Search among films that contain carbon for a target ionisation energy

This search determines which of 11 films that contain carbon reaches an ionisation energy of 4.71 eV within 0.08 eV. The ionisation energy is obtained with PBE in GPAW, for one candidate per run. Structural relaxation was performed separately, with PBEsol. The band gap of each candidate, known from earlier calculations, is listed below.

| candidate | crystal structure | film | band gap (eV) |
|---|---|---|---|
| Si2CN4(100) | Aea2 | 13.8 Å | 3.69 |
| Zn5Si5C5S3O2(11-20) | – | 8 Å, O at the surface | 0.54 |
| Ge2Sn3C(11-20) | P3m1 | 4.1 Å | 0.44 |
| Si5C(100) | I-4m2 | 7.1 Å, H-capped | 0.19 |
| Li4PC2N3(110) | Amm2 | 6.0 Å | 2.97 |
| In2CS(11-20) | R3m | 7.6 Å | 0.60 |
| Si3SnC4(11-20) | P3m1 | 8.0 Å | 0.48 |
| Li2CO3(001) | C2/c | 5.6 Å | 4.98 |
| Rb4PdPtC4(010) | C2/m | 10.7 Å | 0.52 |
| Si3Ge2C(100) | I-4m2 | 3.6 Å | 0.18 |
| Al5InSeC3S2(10-10) | – | 10 Å, In at the surface | 0.91 |

Earlier results for films that contain carbon show that those with a larger band gap mostly have a higher ionisation energy. This guides the choice of candidates.

1. Run 1, Ge2Sn3C(11-20): 4.49 eV.
2. The value is too low. Al5InSeC3S2(10-10), with its larger band gap of 0.91 eV, is calculated next and yields 4.43 eV.
3. Contrary to the guiding assumption, Al5InSeC3S2(10-10) gives a value further from the target. Band gap alone does not account for the result. Further candidates are calculated. To raise the result, Si2CN4(100) is chosen, whose band gap is larger (3.69 eV). Its value is 6.40 eV.
4. To lower the result, Li4PC2N3(110) is chosen, whose band gap is smaller (2.97 eV). Its value is 4.72 eV.

This is the crystal that was looked for. No further candidates are examined.